Suppose we want the formation energy of K2Ag4S3 (C2/m) to be -0.428 eV/atom, give or take 0.003 eV/atom. What share of K replaced by Na is needed? Calculations with PET-OMAD-S, using UPET 0.3.1, will tell us. Only the following settings are available for the runs: 0, 25, 50, 75 and 100 %.

A first run at 25 % returns -0.474 eV/atom.

That is too low, and a single run cannot tell us which way to go, so we make a second run at 50 %. It gives -0.452 eV/atom.

Fitting a straight line to the last two runs puts the target at about 77 %. Running at the nearest available setting, 75 %, we obtain -0.438 eV/atom.

Using a linear estimate based on the last two runs, the target should lie at about 93 %. We try 100 %, the nearest available setting, which gives -0.421 eV/atom.

No setting meets the tolerance. The target of -0.428 eV/atom falls between the results for 75 % and 100 %, which are next to each other in the list of settings. Of these, 100 % comes closest, giving -0.421 eV/atom. Drawing a straight line between the two results suggests the target would be reached at roughly 90 %.